Target for NdRh3C (Pm-3m): a strain normal to the plane of -1.777 %, within 0.200 %. I vary the biaxial strain in the (001) plane and calculate each setting with PET-OMat-S in UPET 0.3.1. I can only run the calculations at -1.5, -0.75, +0.75 and +1.5 %.

First run at -1.5 %: 1.949 %. The last result is too high, and a crystal that is stretched in a plane usually gets thinner across it. I therefore chose +0.75 % as the next setting. Result: -0.901 %. From a straight line through the last two runs the target should lie at about +1.44 %. At +1.5 %, the closest I can use, I get -1.735 %. That is within the tolerance, so I stop here after three runs.